Finding a crystal with the right minimum direct gap among crystals that contain copper

Our question: among 16 crystals that contain copper, which one has a minimum direct gap of 3.61 eV, to within 0.10 eV? Each candidate is calculated separately with HSE06+D3(BJ) in VASP 6.6.1. The geometry of each crystal comes from an earlier relaxation with PBEsol, a separate method. The table below gives the mean atomic mass of each candidate, which we know beforehand.

```
candidate           mean atomic mass (u)
CuP2 (P2_1/c)                       41.8
AlInCu2Se4 (I-4)                    73.1
LuCuNCl (P3m1)                      72.0
CuI (zinc blende)                   95.2
CaCu2SiTe4 (I-42m)                  88.2
Rb2CuSbCl6 (P-3m1)                  56.9
Cu5Ag3O4 (Cm)                       58.8
Na2CuCl3 (P-3m1)                    36.0
CuBiO2 (Pnma)                       76.1
Cu2O (Pn-3m)                        47.7
CuBiS2 (Pnma)                       84.2
AlInCu2Te4 (I-4)                    97.4
CuBiTe2 (Pnma)                     131.9
AlGaCu2O4 (P-3m1)                   36.0
Cu2HgSiTe4 (I-42m)                 108.3
GaInCu2O4 (P2/m)                    47.0
```

Among crystals that contain copper, earlier results show that the minimum direct gap is mostly smaller when the mean atomic mass is higher. This guides our choice of candidate.

First up is CuP2, for which we obtain 1.54 eV.

The result is below the target. Following the rule of thumb, we move to a lower mean atomic mass and choose Na2CuCl3 (36.0 u), which gives 3.66 eV.

This lies within the tolerance, so the search ends with this crystal.